# Selection from crystals that contain selenium by mean nearest-neighbour distance

Which of 9 crystals that contain selenium has a mean nearest-neighbour distance of 3.009 Å, within 0.020 Å, is examined here with optB88-vdW in CP2K 2026.2, the mean nearest-neighbour distance being calculated for one candidate at a time.

The mean atomic mass is already known for each candidate and is listed in the following table.

| candidate | structure | mean atomic mass (u) |
|---|---|---|
| YTlSe2 | R-3m | 112.8 |
| GeSnSb4Te4Se4 | Cm | 107.5 |
| Hf2SeS3 | P3m1 | 88.7 |
| TiSnSeS3 | P3m1 | 57.0 |
| W3MoTe2Se6 | P-6m2 | 114.7 |
| Cd4As2Se | P-6m2 | 96.9 |
| Hf5Se8S2 | P-3m1 | 105.9 |
| Pb2SeS | R-3m | 131.4 |
| GaInSe2 | P6_3mc | 85.6 |

The choice of candidates was guided by earlier results for crystals that contain selenium, according to which those with a higher mean atomic mass mostly show a larger mean nearest-neighbour distance.

The first candidate is Hf2SeS3, for which a mean nearest-neighbour distance of 2.573 Å is obtained. To raise the result, a crystal with a higher mean atomic mass is selected: Pb2SeS (131.4 u). Its calculation yields 3.063 Å. The result lies above the target. Accordingly, YTlSe2, whose mean atomic mass of 112.8 u is lower, is calculated next and gives 2.998 Å. The target of 3.009 Å is reached within the tolerance, and the search was completed after three runs with this crystal.